### Screening crystals of space group R-3m that contain copper by Fermi velocity

There are 11 crystals of space group R-3m that contain copper to choose from, and the one wanted has a Fermi velocity of 4.1 ×10⁵ m/s, to within 0.2 ×10⁵ m/s. Its Fermi velocity is found by calculations with WC in FLEUR, done for one candidate after another. The crystal structures used here had been relaxed beforehand with a different method, PBEsol.

The following table gives the mean atomic mass of all candidates, which is known beforehand.

```
candidate,mean atomic mass (u)
NbCu,78
NiCu2Ag,73
TiCuO2,36
CoCu3,62
AlCu,45
AlCu2Pt,87
CoCuS2,47
AlCoCu2,53
ZrCu,77
CuW,124
Cu3Pt,96
```

Among crystals of space group R-3m that contain copper, a higher mean atomic mass has mostly been found together with a higher Fermi velocity in earlier results, so this helped decide which candidate to try next.

AlCu2Pt is calculated first, with a result of 6.3 ×10⁵ m/s.

The result lies above the target, so CoCu3 is tried next, as its mean atomic mass is lower (62 u). It gives 4.2 ×10⁵ m/s.

This result is close enough to the target of 4.1 ×10⁵ m/s, so the search ends with this crystal after two runs.